# SrLaCuO4 (I4mm): solving for the biaxial strain in the (001) plane that yields a given in-plane stress

Goal of this workflow: an in-plane stress of 6.005 GPa (within 0.600 GPa) for SrLaCuO4 (I4mm), reached by adjusting the biaxial strain in the (001) plane. Each run is an r2SCAN calculation in VASP 6.6.1. Calculations are possible at -3, -1.5, +1.5 and +3 %, and at no other settings.

We start at -3 % and get -5.828 GPa.
We know that more stretching needs more tensile stress. With the current value too low, the workflow steps to +1.5 % and obtains 2.996 GPa.
Going by a straight line through the two latest results, the target should be at roughly +3.0 %. So we take +3 %, the nearest available, and obtain 5.732 GPa.
This is within the tolerance of the target, so the search stops here.